Goal: a volume per atom of 21.678 Å³ for Ga4AsP3 (P-43m), within 0.030 Å³, by choosing the strain along [110] under uniaxial stress. Method: PBE, run in VASP. Only the settings -2.4, -1.2, 0, +1.2 and +2.4 % are open to us.

The starting point is +2.4 %. There the value is 21.815 Å³. So far the value is too high. We know that stretching a crystal usually gives it more volume. The search therefore moves to +1.2 %. The result is 21.669 Å³. The target was 21.678 Å³. This result lies within the tolerance, so we stop after two runs.